### Finding the strain along [001] under uniaxial stress that gives Al8As5P3 (Pm) the wanted volume per atom

I want to know at which strain along [001] under uniaxial stress the volume per atom of Al8As5P3 (Pm) comes to 21.14 Å³, within 0.02 Å³. To find out, I run LDA calculations in CP2K. For this question, I am limited to -3.6, -2.4, -1.2 and 0 %.

The first run, at 0 %, gives 21.42 Å³. My result is too high at this point. Since stretching a crystal usually gives it more volume, the next setting should be −1.2 %. It gives 21.28 Å³. A straight line through the last two runs reaches the target at about −2.4 %. The nearest setting available is −2.4 %, which gives 21.13 Å³. This is within the tolerance, so the search ends here.